At which biaxial strain in the (001) plane does the density of Be2Cd3Se4S (I-4m2) reach 5.15 g/cm³, within 0.01 g/cm³? Calculations with PBEsol in VASP answer this. Runs are possible only at -3, -1.5, 0, +1.5 and +3 %.

The first run is at -1.5 % and gives 5.25 g/cm³. So far the value is too high. It is known that stretching a crystal usually lowers its density. This points to 0 % as the next setting. The result is 5.18 g/cm³.

The direction was right, but the step was too small. The next run is at +3 % and gives 5.06 g/cm³. The target is bracketed by the runs at 0 % and +3 %. A run in between, at +1.5 %, gives 5.11 g/cm³. The settings 0 % and +1.5 % are neighbours. The target 5.15 g/cm³ lies between their results. Neither result is within the tolerance. The closest is 0 %, with 5.18 g/cm³. A straight line between the two results reaches 5.15 g/cm³ at about +0.6 %.